We look for the biaxial strain in the (001) plane that brings the density of Y2BiO2 (I4/mmm) to 6.99 g/cm³, with a tolerance of 0.01 g/cm³. Each run uses PET-OMAD-S in UPET. Only the settings -0.75, 0, +0.75 and +1.5 % are available for runs.

At 0 %, the first calculation yields 7.08 g/cm³. So far the result is too high. We know that stretching a crystal usually lowers its density. This tells us which side to search, and the next run uses +0.75 %, which gives 7.02 g/cm³. The result approaches the target without reaching it, so +1.5 % comes next and gives 6.95 g/cm³. None of the available settings works. The results for +0.75 % and +1.5 % enclose the target of 6.99 g/cm³, and both lie outside the tolerance. Of the two, +0.75 % comes closest with 7.02 g/cm³. A linear estimate places the target at about +1.07 %.